Here we search for the share of Cd replaced by Hg at which the volume per atom of CdSe (wurtzite) equals 29.132 Å³ to within 0.050 Å³, using SevenNet-0+D3(BJ) in SevenNet. Calculations are only available at the following settings: 0, 25, 50, 75 and 100 %.

Our first run is at 50 % and gives 29.252 Å³.

Too high so far. Since one run gives no direction, we add a run at 100 % and get 29.619 Å³.

A straight line through the last two runs reaches the target at about 34 %. The nearest available setting is 25 %, which gives 29.025 Å³.

Between 25 % and 50 % the result crosses the target of 29.132 Å³, but there is no setting between them to try, and neither result is within the tolerance. The best we have is 25 %, at 29.025 Å³. A linear estimate puts the crossing near 37 %.